For 8 crystals that contain indium, the effective electron mass is not yet known. The crystal that reaches 0.277 mₑ, within 0.010 mₑ, is located by calculating the candidates successively with PBEsol in Quantum ESPRESSO. Previous calculations have established the band gap of all candidates. The values are collected in the table that follows.

| candidate | structure | band gap (eV) |
|---|---|---|
| InAsO3 | R3m | 2.562 |
| MgGaInO4 | Imma | 2.215 |
| Al3GaInAs5 | Pm | 0.739 |
| Al2InSb2As | I-4m2 | 0.354 |
| AlGa5In2P8 | P3m1 | 0.672 |
| Sc2AlIn3N6 | Pmm2 | 0.915 |
| Y2Sc3InN6 | Cm | 0.625 |
| ScAl2In3N6 | C2/m | 1.811 |

Among crystals that contain indium, a larger band gap has generally gone together with a larger effective electron mass in earlier results, and the search makes use of this. The first calculation concerns Sc2AlIn3N6, and the result is 0.142 mₑ. Being too low, this result points to a crystal with a larger band gap. The choice falls on ScAl2In3N6 (1.811 eV), which yields 0.198 mₑ. As the result falls short of the target, the next candidate should have a larger band gap. MgGaInO4, with 2.215 eV, gives 0.263 mₑ. A straight line through the preceding two results points to a band gap of about 2.302 eV. The candidate nearest this value is InAsO3 (2.562 eV), for which 0.450 mₑ is obtained. The search ends without a match. From the results so far and the rule that guided the search, the wanted crystal should have a band gap between 2.215 eV and 2.562 eV. None of the untried candidates falls in that range. The closest result was that of MgGaInO4, at 0.263 mₑ.